Determination of the share of Se replaced by S yielding a specified density for CdPb3Te2Se2 (R-3m)

Calculations with PBEsol in SIESTA 5.4.2 were used to find the share of Se replaced by S at which CdPb3Te2Se2 (R-3m) attains a density of 7.911 g/cm³, within 0.010 g/cm³. Calculations can be performed only at the following settings: 0, 33.3, 50, 83.3 and 100 %.

The search was begun at 83.3 %, where 7.788 g/cm³ was obtained. As the value was too low and the direction of change was not yet known, a second run was made at 50 %. It gave 7.872 g/cm³. A linear estimate from the last two runs places the target near 35 %. The run was made at 33.3 %, the closest setting available, and gave 7.918 g/cm³. As this falls within the tolerance, no further settings were examined.